Finding the biaxial strain in the (001) plane that gives ZnCdSeS (Pmm2) a chosen mean nearest-neighbour distance

The aim was to find the biaxial strain in the (001) plane that brings the mean nearest-neighbour distance of ZnCdSeS (Pmm2) to 2.432 Å, within 0.001 Å. I calculated it with Stillinger-Weber in LAMMPS. Calculations are possible at -1.6, -0.8, 0, +0.8 and +1.6 % only, and at no other setting.

The first run, at +1.6 %, gives 2.461 Å. The current value is too high. From physics, stretching a crystal usually moves its atoms apart. The next setting is therefore +0.8 %, and there the value is 2.453 Å.

Drawing a straight line through the last two points puts the target at about -1.30 %. At -1.6 %, the closest available setting, the result is 2.432 Å. I accepted this value, since it lies within the tolerance, and made no further runs.